## Matching a given minimum direct gap among films that contain potassium

Calculations with PBEsol in the unnamed code are used to identify, among 12 films that contain potassium, a crystal with a minimum direct gap of 3.82 eV, within 0.20 eV. Candidates are taken one at a time.

Earlier calculations give the following values of mean nearest-neighbour distance for the candidates.

```
candidate         crystal structure    film  mean nearest-neighbour distance (Å)
K4PdPt(11-20)                  R-3m   5.4 Å                                3.116
KCSN(010)                      Pbcm  13.1 Å                                1.713
KNaSe(110)             half-Heusler  10.3 Å                                2.972
KLaTiO4(100)                 P4/nmm   7.6 Å                                2.085
KBrO3(11-20)                    R3m  14.8 Å                                1.893
K2HfSb2S6(10-10)                P-3  17.6 Å                                2.608
KClO3(11-20)                    R3m   8.6 Å                                1.753
K2TiF6(10-10)                 P-3m1  14.8 Å                                2.069
K4HfCS6(010)                   Imm2  11.3 Å                                2.367
KSbO3(10-11)                    R-3  13.6 Å                                2.098
K2PtC2(11-20)                 P-3m1  12.7 Å                                2.042
K2O(110)               antifluorite   4.5 Å                                2.535
```

The choice was guided by a trend found in earlier results for films that contain potassium: where the mean nearest-neighbour distance is larger, the minimum direct gap is mostly smaller.

The first candidate is KCSN(010), with a calculated minimum direct gap of 4.14 eV.

Since the result is too high, KClO3(11-20) is chosen next for its larger mean nearest-neighbour distance of 1.753 Å. Its calculated value is 5.30 eV.

For KClO3(11-20), the value departs from the target against the expected trend. This shows that other factors besides the mean nearest-neighbour distance play a part. The search continues. Since the result is too high, KSbO3(10-11) is chosen next for its larger mean nearest-neighbour distance of 2.098 Å. Its calculated value is 2.54 eV.

A linear estimate from the last two results places the target near a mean nearest-neighbour distance of 1.938 Å. The closest remaining candidate is KBrO3(11-20) (1.893 Å), which gives 3.88 eV.

As the result lies within the tolerance, the search ended with this crystal.